Finding the biaxial strain in the (001) plane that brings WO3 (P4/ncc) to a chosen mean nearest-neighbour distance

At which biaxial strain in the (001) plane does the mean nearest-neighbour distance of WO3 (P4/ncc) reach 1.825 Å, within 0.001 Å? Calculations with r2SCAN in the unnamed plane-wave code answer this. Each candidate setting must come from this list: 0, +1.2, +2.4 and +3.6 %.

Starting at 0 %, we get 1.818 Å.

The current value is too low. It is known that stretching a crystal usually moves its atoms apart, so the search shifts to +1.2 % and finds 1.821 Å.

A straight line through the last two runs reaches the target at about +2.8 %. The nearest available setting is +2.4 %, and it gives 1.825 Å.

This result lies close enough to the target of 1.825 Å, and the search ends after three runs.